The task is to pick out, from 8 films with (10-10) faces, a crystal whose minimum direct gap is 2.9 eV within 0.1 eV. Each candidate is calculated in turn with HSE06, using the unnamed plane-wave code. The table below lists the mean nearest-neighbour distance for each candidate, taken from earlier calculations.

| candidate | crystal structure | film | mean nearest-neighbour distance (Å) |
|---|---|---|---|
| K2Ge2Pb2O7(10-10) | P-3 | 15.0 Å | 1.963 |
| AlAgO2(10-10) | P6_3/mmc | 10.0 Å | 1.933 |
| Mg3N2(10-10) | P6_3/mmc | 6.0 Å | 2.026 |
| AlCuO2(10-10) | P6_3/mmc | 9.9 Å | 1.851 |
| In2S3(10-10) | R-3c | 5.7 Å | 2.420 |
| SrNiO3(10-10) | P6_3mc | 9.3 Å | 1.984 |
| ZrGe2O6(10-10) | P-31m | 12.7 Å | 1.856 |
| CsIBr2(10-10) | R-3m | 7.4 Å | 2.940 |

Among films with (10-10) faces, a larger mean nearest-neighbour distance has mostly gone with a smaller minimum direct gap in earlier results. That helped decide which candidate to try. I started with ZrGe2O6(10-10), which gave 4.7 eV. The value is too high, so the next choice was In2S3(10-10), whose mean nearest-neighbour distance is larger at 2.420 Å. It came out at 3.0 eV. That matches the target of 2.9 eV within the tolerance, so this is the crystal I was looking for. It took two runs to find it.